At which share of Pb replaced by Sn does PbS (rock salt) attain a longitudinal speed of sound of 3.798 km/s, within a tolerance of 0.040 km/s? Calculations with r2SCAN in the unnamed plane-wave code are used to answer this. The set of admissible settings is restricted to 0, 25, 50, 75 and 100 %.

The first run, at 75 %, gives 4.218 km/s.

The result lies above the target. To establish which way the value moves, a further run is made at 25 %. It yields 3.812 km/s.

This is sufficiently close to 3.798 km/s, and the search concludes at this point.